Screening of crystals of four elements for a wanted maximum zone-centre phonon frequency without LO shift

Among 10 crystals of four elements, one with a maximum zone-centre phonon frequency without LO shift of 733 cm⁻¹, within 20 cm⁻¹, is sought. The maximum zone-centre phonon frequency without LO shift is calculated for one candidate after another with PET-OMat-S in UPET 0.3.1. For each candidate, the volume per atom from earlier calculations is shown in the table.

```
candidate	volume per atom (Å³)
MnFe2Ni4Pd (Pmmm)	12.09
Na2Al2SiSn (P4mm)	23.42
VSi4SnC4 (P3m1)	13.04
Nb4MoCN4 (R3m)	11.03
TiTa2VC4 (Pmmm)	10.52
Al3Ga3P2N4 (Cm)	13.85
Hf3CoNi2P3 (Amm2)	13.95
CoPd3Pt4Si8 (Pm)	14.77
Zr2Ti2CoPt (C2/m)	17.17
TiNiPd2Ge2 (P-6m2)	14.78
```

The choice is guided by earlier results for crystals of four elements, in which those with a larger volume per atom mostly have a lower maximum zone-centre phonon frequency without LO shift.

CoPd3Pt4Si8 is calculated first and yields 404 cm⁻¹. The result falls short of the target, and a candidate with a smaller volume per atom is therefore chosen, namely TiTa2VC4 (10.52 Å³). It yields 732 cm⁻¹. The crystal sought is thus found after two runs.